## Matching the density of Mn3Co2Ni7 (P2/m) to a goal through the biaxial strain in the (001) plane

We want to find the biaxial strain in the (001) plane at which Mn3Co2Ni7 (P2/m) has a density of 8.59 g/cm³, give or take 0.01 g/cm³. To find it, we run MEAM calculations in LAMMPS 22 Jul 2025. The available settings are limited to -0.8, 0, +0.8 and +1.6 %.

At 0 %, the first calculation yields 8.52 g/cm³.

Our current value is too low, and stretching a crystal usually lowers its density. The search therefore moves to −0.8 %, which gives 8.59 g/cm³.

This lies within the tolerance around the target of 8.59 g/cm³, and the search stops after two runs.